At which strain along [0001] under uniaxial stress does the maximum zone-centre phonon frequency without LO shift of GaInN2 (R3m) come to 636.95 cm⁻¹, within 2.00 cm⁻¹? This is answered by PBEsol calculations carried out in VASP. Results can be obtained at 0, +1.2, +2.4 and +3.6 % and at no intermediate or additional settings.

A first run is made at 0 %, giving 647.52 cm⁻¹. With the end of the range already tried and found too high, the remaining settings all lay on one side. Of these, +1.2 % was chosen next. It gave 637.60 cm⁻¹. With this, 636.95 cm⁻¹ is matched within the tolerance after two runs, and the search is closed.